Screening crystals that contain selenium by maximum zone-centre phonon frequency without LO shift

There are 15 crystals that contain selenium to choose from, and the one wanted has a maximum zone-centre phonon frequency without LO shift of 196.8 cm⁻¹, to within 20.0 cm⁻¹. Its maximum zone-centre phonon frequency without LO shift is found by calculations with PBE in the unnamed code, done for one candidate after another.

Earlier calculations give the mean nearest-neighbour distance for every candidate, as shown in the following table.

```
candidate           mean nearest-neighbour distance (Å)
Cd2PbSe2S (I-4m2)                                 2.690
Ge3Se2S (Immm)                                    2.768
Cu2TeSe (P-6m2)                                   2.640
CuSeO4 (Cmcm)                                     1.722
MgZn3Se4 (R-3m)                                   2.693
Zn2CdSe3 (P3m1)                                   2.513
CdPb2Te2Se (P-3m1)                                3.092
GaCuSe2 (I-42d)                                   2.440
CdPbSe2 (P3m1)                                    2.756
Na3PSe4 (I-43m)                                   2.534
La4Se3N2 (Pnnm)                                   2.626
Ge2SeS (R-3m)                                     2.755
ZnHgSiSe4 (I-4)                                   2.391
GeBiSbSe4 (I-4m2)                                 2.864
K3PSe2S2 (Fmm2)                                   2.525
```

For crystals that contain selenium, previous calculations suggest that a larger mean nearest-neighbour distance usually goes together with a smaller value of the maximum zone-centre phonon frequency without LO shift. The search made use of this trend. The first calculation is for Cd2PbSe2S and gives 228.3 cm⁻¹. This is too high, so the next candidate has a larger mean nearest-neighbour distance: Ge2SeS, with 2.755 Å. It gives 190.9 cm⁻¹. This matches the target of 196.8 cm⁻¹ within the tolerance, so the search among the crystals ends here.